# Locating a crystal with a chosen mean nearest-neighbour distance among crystals of space group R3m

We look for a crystal among 15 crystals of space group R3m whose mean nearest-neighbour distance is 3.2557 Å, to within 0.0300 Å. Each candidate is calculated separately with PBE, using GPAW. The table below lists the mean atomic mass of each candidate, which is already known.

| candidate | mean atomic mass (u) |
|---|---|
| NbWCN | 76 |
| Sb2CS | 72 |
| GaSbAs2 | 85 |
| Y3ZnTlAsP3 | 78 |
| Al3Fe3S4O4 | 31 |
| Zn2SeS | 60 |
| InBP2 | 47 |
| NaScTeS | 57 |
| AlInAsP | 62 |
| CrAgSeS | 68 |
| MgHfTiPbO6 | 55 |
| VGaC2 | 36 |
| SiSn2Pb | 118 |
| BaPbTeSe | 138 |
| SnSeS | 77 |

To guide the choice, we rely on a trend seen in earlier results for crystals of space group R3m: where the mean atomic mass is higher, the mean nearest-neighbour distance is mostly larger as well. For NbWCN, the first candidate, the mean nearest-neighbour distance is 2.1574 Å. That is too low, so a crystal with a higher mean atomic mass is next: BaPbTeSe, with a mean atomic mass of 138 u. It gives 3.2519 Å. The search is complete: this is the crystal we were after, found after two runs.